At which pressure does the volume per atom of SiC (zinc blende) reach 10.08 Å³, within 0.02 Å³? Calculations with PBEsol in VASP answer this. Runs are possible only at 0, 3, 6 and 9 GPa.

A first run at 9 GPa yields 9.97 Å³. So far the value is too low. Given that pressure lowers the volume per atom, 6 GPa is run next and produces 10.09 Å³. That is close enough to 10.08 Å³, and no further runs are made.